In8AsP7 (Fmm2): setting the mean nearest-neighbour distance by means of biaxial strain in the (001) plane

The aim is to find the biaxial strain in the (001) plane at which the mean nearest-neighbour distance of In8AsP7 (Fmm2) reaches 2.5797 Å, within 0.0009 Å. This is determined by calculations with GFN1-xTB in tblite. The set of admissible settings is restricted to -1, 0, +1 and +2 %.

Starting at 0 %, the value obtained is 2.5862 Å. The present value is too high. As stretching a crystal usually moves its atoms apart, the appropriate next setting is −1 %. The calculation at this setting gives 2.5802 Å. This value agrees with the target of 2.5797 Å within the tolerance, so no further run is required.